# Adjusting biaxial strain in the (001) plane to reach a chosen strain normal to the plane in Ba2NbSnO6 (P4/mmm)

I wanted to find the biaxial strain in the (001) plane at which the strain normal to the plane of Ba2NbSnO6 (P4/mmm) reaches 0.8 %, within 0.1 %, using MACE-MPA-0 calculations in MACE. I can only run calculations at the following settings: -1.5, -0.75, +0.75 and +1.5 %.

I started at -0.75 % and obtained 0.4 %. So far the result is too low. It is known that a crystal that is stretched in a plane usually gets thinner across it. On that basis I continued with -1.5 %, which gave 0.8 %. The result lies within the tolerance of the target, so no further runs are needed.